# Finding a target Young's modulus among crystals with the Heusler structure that contain copper

Which of 11 crystals with the Heusler structure that contain copper has a Young's modulus of 135 GPa, within 4 GPa? The Young's modulus is calculated with PBEsol in Quantum ESPRESSO, one candidate at a time. The formation energy of each candidate is known from earlier calculations, as listed below.

<table>
<tr><th>candidate</th><th>formation energy (eV/atom)</th></tr>
<tr><td>MgZnCu2</td><td>-0.089</td></tr>
<tr><td>ZrZnCu2</td><td>-0.247</td></tr>
<tr><td>CuRh2Sn</td><td>-0.360</td></tr>
<tr><td>ZrAlCu2</td><td>-0.384</td></tr>
<tr><td>Al2CoCu</td><td>-0.370</td></tr>
<tr><td>LiCu2Ge</td><td>-0.199</td></tr>
<tr><td>YScCu2</td><td>-0.229</td></tr>
<tr><td>YInCu2</td><td>-0.353</td></tr>
<tr><td>NbAlCu2</td><td>-0.075</td></tr>
<tr><td>TiAlCu2</td><td>-0.331</td></tr>
<tr><td>YCu2Pb</td><td>-0.213</td></tr>
</table>

The choice is guided by earlier results for crystals with the Heusler structure that contain copper: where the formation energy is higher, the Young's modulus is mostly lower.

1. For MgZnCu2, the first candidate, the Young's modulus is 102 GPa.
2. With the value too low, LiCu2Ge is tried next for its lower formation energy of -0.199 eV/atom. Result: 122 GPa.
3. Drawing a straight line through the last two points suggests a formation energy of roughly -0.271 eV/atom, so ZrZnCu2 (-0.247 eV/atom) is next. It gives 130 GPa.
4. Since the result falls short of the target, TiAlCu2 follows, with a lower formation energy of -0.331 eV/atom, and yields 169 GPa.

No untried candidate has a formation energy between -0.331 eV/atom and -0.247 eV/atom, which is where the results so far and the search rule place the wanted crystal. The search therefore stops here. Of all results, the one for ZrZnCu2 came closest, with 130 GPa.